### Screening crystals that contain aluminium for a specified volume per atom

The volume per atom of 13 crystals that contain aluminium is calculated one candidate at a time, with optPBE-vdW in VASP, until one reaches 16.59 Å³ within 0.50 Å³.

The following table gives the known mean atomic mass of each candidate.

| candidate | structure | mean atomic mass (u) |
|---|---|---|
| YAl2Cu3O6 | C2/m | 35.79 |
| Zn2AlAgSe4 | I-42m | 72.69 |
| Al3CoNiRu | P3m1 | 49.94 |
| LaAlAu2O4 | C2/m | 77.98 |
| Ti2AlC | P6_3/mmc | 33.68 |
| AlB2N3 | P3m1 | 15.10 |
| Al3NiIrRu | P3m1 | 72.15 |
| TiNb2AlC2 | P6_3/mmc | 47.45 |
| Al2Co4Si3Ge | Cm | 44.66 |
| ZnAlSbSe | R3m | 73.27 |
| ZnAlPSe | R3m | 50.58 |
| MnAl2 | P4/mmm | 36.30 |
| Al3Pd2 | P-3m1 | 58.76 |

Among crystals that contain aluminium, those with a higher mean atomic mass have mostly had a larger volume per atom in earlier results, and the search uses this.

For ZnAlPSe, the first candidate, the volume per atom is 22.26 Å³. Too high. Next is a crystal with a lower mean atomic mass: Ti2AlC, at 33.68 u. It gives 14.09 Å³. Following a linear estimate, the target should lie at a mean atomic mass of about 38.85 u. No remaining crystal is closer to this than MnAl2, at 36.30 u. Its result is 16.12 Å³. The result is within the tolerance. This crystal is the one sought, found after three runs.